The target is a density of 7.714 g/cm³, with a tolerance of 0.200 g/cm³, and the candidates are 11 crystals of space group I4_1/a. Their density is calculated individually with PBEsol in VASP. The following table lists the candidates together with the mean atomic mass of each, already known.

```
candidate,mean atomic mass (u)
HfSnO4,60
LiAlH4,6
MgMn2O4,28
NaIO4,36
HfTiO4,48
Li4NF,10
AgS4I,61
BiAsSe4,100
BaMoO4,50
In4Cu,105
WAsSe4,96
```

Earlier results for crystals of space group I4_1/a show that those with a higher mean atomic mass mostly have a higher density. This guides the choice of the next candidate.

The search begins with HfSnO4. Its density is 8.939 g/cm³. Being above the target, the result points to a crystal with a lower mean atomic mass. For HfTiO4, with 48 u, the calculation gives 7.705 g/cm³. Since this crystal matches the target of 7.714 g/cm³, the search concludes with it.